**Locating the strain along [010] under uniaxial stress that yields a desired volume per atom for ScGaB2N4 (Amm2)**

Using Quantum ESPRESSO with PBEsol, we search for the strain along [010] under uniaxial stress that brings the volume per atom of ScGaB2N4 (Amm2) to 8.96 Å³ within 0.01 Å³. Runs can be carried out only at -0.5, 0, +0.5 and +1 %, with no intermediate settings.

The search begins at 0 %, with a result of 8.94 Å³. +0.5 % is chosen next because the value is too low and stretching a crystal usually gives it more volume. This run gives 8.96 Å³. This lies within the tolerance, and the search ends after two runs.